For Si3N4 (P6_3/m), the lattice parameter c is to be brought to 2.867 Å, within 0.002 Å, by varying the pressure. Calculations with non-SCC DFTB in DFTB+ 25.1 supply the values. No setting other than 0, 4, 8 and 16 GPa is available for a run.

A first calculation at 4 GPa yields 2.893 Å. The value so far is too high. Since pressure usually shortens the lattice parameters, the next setting is 16 GPa. It gives 2.866 Å. The target was 2.867 Å. This result is within the tolerance, so no further run is needed.